Tuning the minimum direct gap of SnO2 (rutile) by biaxial strain in the (110) plane

This section reports on a search for the biaxial strain in the (110) plane at which SnO2 (rutile) attains a minimum direct gap of 2.82 eV, with a tolerance of 0.04 eV. All runs use GLLB-SC in GPAW. Prior to these calculations, the crystal structures had been relaxed with r2SCAN. Runs are possible at 0, +1.2, +2.4 and +3.6 % and at no other settings.

The initial run was made at 0 % and produced 3.10 eV.

The first run used the setting at one end of the range, and its value came out too high. That leaves only the settings on one side, so +1.2 % is tried next. It gives 2.81 eV.

This lies within the tolerance of the target, and the search is concluded after two runs.

Between the runs, an interpolation places the exact value of 2.82 eV at about +1.16 %.